A crystal with a chosen net spin moment per atom from among films with (010) faces

We search 11 films with (010) faces for one with a net spin moment per atom of 0.964 μB (to within 0.070 μB), calculating candidates one by one with PBEsol in the unnamed plane-wave code.

The table below lists the density of states near the Fermi level for every candidate, taken from earlier calculations.

| candidate | crystal structure | film | DOS within 0.2 eV of the Fermi level (states/eV per atom) |
|---|---|---|---|
| TaVO4(010) | Cmmm | 6.7 Å | 0.47 |
| Zr2Ti2VN5(010) | Imm2 | 6.5 Å | 0.52 |
| CoNiRu(010) | P2_1/m | 5.1 Å | 1.62 |
| Al6CoNiRu4(010) | Cmmm | 18.5 Å | 0.64 |
| CoNiB(010) | Ima2 | 7.4 Å | 0.97 |
| Co3B(010) | Pnma | 9.8 Å | 1.15 |
| GdY5(010) | Amm2 | 3.6 Å | 2.88 |
| Ti3CrN4(010) | C2/m | 4.4 Å | 0.55 |
| FeNi3B4(010) | Amm2 | 5.7 Å | 0.50 |
| MnFe2Ni3B3(010) | – | 8 Å, Mn at the surface | 0.68 |
| FeCo(010) | Imma | 4.0 Å | 0.92 |

For films with (010) faces, earlier results suggest that the net spin moment per atom is mostly larger where the density of states near the Fermi level is higher, and the search follows this trend.

Starting with GdY5(010), we obtain a net spin moment per atom of 1.812 μB. The result is above the target. Next is Co3B(010), with a lower density of states near the Fermi level of 1.15 states/eV per atom, giving 0.916 μB. The search ends here, since this crystal is the one that matches 0.964 μB.